# Search across crystals of space group P2 that contain bismuth for a given lattice parameter a

Target: a lattice parameter a of 6.465 Å, within 0.050 Å, among 8 crystals of space group P2 that contain bismuth. Candidates are calculated sequentially with PBEsol in VASP 6.6.1. The candidates, with their known values of mean atomic mass, are as follows.

```
candidate	mean atomic mass (u)
AuPdSn6Bi2	143
TaAl2BiO8	48
Na6BiSbO8	37
AuBiTe2O8	66
Ag6BiSbO8	69
K6BiSbO8	43
Li6BiSbO8	31
TaNbBi2O8	68
```

The choice of candidate is guided by earlier results for crystals of space group P2 that contain bismuth: in these, the mean atomic mass and lattice parameter a mostly rise together, so a higher mean atomic mass points to a larger lattice parameter a.

The first candidate is Li6BiSbO8, with a calculated lattice parameter a of 5.156 Å.

The last result is short of the target, so the search moves to AuPdSn6Bi2, which has a higher mean atomic mass (143 u). It returns 6.558 Å.

Since the value is too high, Ag6BiSbO8 is tried next because of its lower mean atomic mass of 69 u. Its result is 5.582 Å.

After three runs, the workflow stops without finding a suitable crystal. The rule that guided the search, taken together with the values obtained, places the required mean atomic mass between 69 u and 143 u. No untried candidate lies within that interval. The nearest value came from AuPdSn6Bi2, with 6.558 Å.